The question is which pressure brings the lattice parameter b of TiTaSi4 (F222) to 8.102 Å within 0.010 Å. I calculate this with PBE in VASP. The available settings are 0, 4, 8, 12 and 16 GPa, and I have no runs between them.

My first run is at 0 GPa and yields 8.328 Å.

The value so far is too high. Since pressure usually shortens the lattice parameters, I moved to 4 GPa, which gave 8.245 Å.

A linear estimate from the last two runs puts the target near 10.9 GPa, so I run at 12 GPa, the closest available setting. It gives 8.106 Å.

This is within the tolerance, so I stopped after three runs.

For reference, here are all of these runs in the order in which I carried them out.

| pressure (GPa) | b (Å) |
|---|---|
| 0 | 8.328 |
| 4 | 8.245 |
| 12 | 8.106 |